# Tuning the Fermi velocity of VWCN (R3m) by strain along [0001] under uniaxial stress

Using SIESTA with PBEsol, the search determines the strain along [0001] under uniaxial stress at which the Fermi velocity of VWCN (R3m) equals 4.542 ×10⁵ m/s, within a tolerance of 0.008 ×10⁵ m/s. The available settings are -2, -1, 0, +1 and +2 %, and runs at any other setting are not possible.

The first run, at −2 %, gives 4.459 ×10⁵ m/s. With the starting setting at the edge of what is available and its result below the target, the search can only proceed in one direction. It moves to −1 %, where the calculation returns 4.526 ×10⁵ m/s.

The value approached the target but did not reach it, so the next run is made further along, at +1 %, giving 4.600 ×10⁵ m/s. The target lies between the results at −1 % and +1 %, so the next run is at 0 %, between the two. It gives 4.568 ×10⁵ m/s. Between −1 % and 0 %, two neighbouring settings, the result crosses the target of 4.542 ×10⁵ m/s, although neither run lands within the tolerance. The workflow reports −1 % as the closest, with 4.526 ×10⁵ m/s, and notes that interpolating linearly between the two results gives about −0.6 %.